This memo records a search for the strain along [001] under uniaxial stress at which GeSe2 (I-42d) reaches a uniaxial stress of -0.163 GPa, give or take 0.010 GPa. All runs use AM05 in SIESTA 5.4.2. For this check, calculations are possible at -1, -0.5, +0.5 and +1 % only, and I cannot add intermediate settings.

My first setting was +0.5 %, which gives 0.067 GPa. The value so far is too high. Since more stretching needs more tensile stress, I moved to -1 %, which gave -0.166 GPa. That meets the target within tolerance. I ended the search after two runs.